## Which share of Ni replaced by Pd gives Ni4Ir4Si5Ge3 (Pm) the density I want

Goal: a density of 10.31 g/cm³ for Ni4Ir4Si5Ge3 (Pm), within 0.02 g/cm³, by adjusting the share of Ni replaced by Pd. Calculations: PET-OMat-S, UPET. I have 0, 25, 50, 75 and 100 % to choose from when setting up runs, and nothing in between.

At 0 % the result is 10.09 g/cm³. The next run uses 50 % and gives 10.32 g/cm³. I chose it because the first run, made at the extreme setting, gave a result that was too low, so only settings on one side were left. That is close enough to 10.31 g/cm³, so I ended the search here. Interpolated between runs, 10.31 g/cm³ falls at roughly 47.8 %.